**Finding the biaxial strain in the (100) plane at which Sn3TeSe2 (I4/mmm) reaches a target density**

Goal: find the biaxial strain in the (100) plane that gives Sn3TeSe2 (I4/mmm) a density of 6.239 g/cm³, to within 0.010 g/cm³. Method: PET-MAD-S 1.6 in UPET. The available settings are -2, -1, 0, +1 and +2 %. No other values can be run.

We start at +2 %. The result is 5.938 g/cm³. The current result is too low. We know that stretching a crystal usually lowers its density. So we move to +1 %. The result there is 6.011 g/cm³.

From the last two runs, a linear estimate gives about -2.1 %. The closest setting we can use is -2 %. This gives 6.233 g/cm³. This is within the tolerance. The search ends after three runs.

The table lists all runs described above, in the order they were made.

```
strain (%)  density (g/cm³)
2                     5.938
1                     6.011
-2                    6.233
```